# A search of crystals of two elements for a given minimum direct gap

Among 12 crystals of two elements, one is to be found whose minimum direct gap equals 2.65 eV within a tolerance of 0.20 eV. The candidates are calculated one after another, with mBJ in VASP 6.6.1. The geometries were taken from an earlier relaxation carried out with PBEsol.

Values of mean atomic mass, already available for all candidates, are listed here.

\begin{tabular}{lrr}
\hline
candidate & structure & mean atomic mass (u) \\
\hline
SiGe & zinc blende & 50.36 \\
P2O5 & Fdd2 & 20.28 \\
CsAu & CsCl type & 164.94 \\
SiC & zinc blende & 20.05 \\
MgO & wurtzite & 20.15 \\
TiO2 & P2\_1/c & 26.62 \\
CaF2 & fluorite & 26.02 \\
HfO2 & Pca2\_1 & 70.16 \\
ZnO & rock salt & 40.69 \\
TiO2 & rutile & 26.62 \\
Ga2O3 & R-3 & 37.49 \\
ZnTe & zinc blende & 96.49 \\
\hline
\end{tabular}

Earlier results for crystals of two elements show a tendency for a higher mean atomic mass to go with a smaller minimum direct gap, and this tendency guides the search. SiC is calculated first. The result is 5.53 eV. The value lies above the target. A candidate with a higher mean atomic mass is therefore needed, and HfO2, with 70.16 u, is calculated, giving 6.27 eV. Against expectation, HfO2 has taken the search further from the target. Thus the mean atomic mass alone does not decide the outcome, and further candidates must be tried. Since the result exceeds the target, the next candidate should have a higher mean atomic mass. CsAu is chosen (164.94 u), and 1.27 eV is obtained. A value below the target calls for a crystal with a lower mean atomic mass. The choice falls on ZnTe (96.49 u), which yields 2.57 eV. This crystal meets the target within the tolerance, and no further candidates are examined after four runs.